**Looking through crystals of space group Cm for the target mean nearest-neighbour distance**

Which of 9 crystals of space group Cm reaches a mean nearest-neighbour distance of 2.73 Å, within 0.03 Å? We compute candidates one by one using PET-MAD-S 1.6+D3(BJ) in UPET.

Each candidate comes with a known mean atomic mass, as follows:

| candidate | mean atomic mass (u) |
|---|---|
| AlGaIn2N4 | 47.80 |
| AlB3N4 | 14.43 |
| Sc3GaN4 | 32.58 |
| Al4SbAs2P | 51.31 |
| ScCuBr2Cl2 | 56.53 |
| Cd6TeSe2S3 | 88.02 |
| Al4In3As2P5 | 54.08 |
| Cd3Br5Cl | 85.80 |
| Ga3AlN4 | 36.52 |

Among crystals of space group Cm, a higher mean atomic mass mostly goes with a larger mean nearest-neighbour distance, according to earlier results. The search uses this to pick candidates.

Starting candidate Al4In3As2P5. Result: 2.42 Å.

Since the value is too low, we try Cd3Br5Cl, which has a higher mean atomic mass (85.80 u). Result: 2.72 Å.

This is the crystal we want, and the search ends.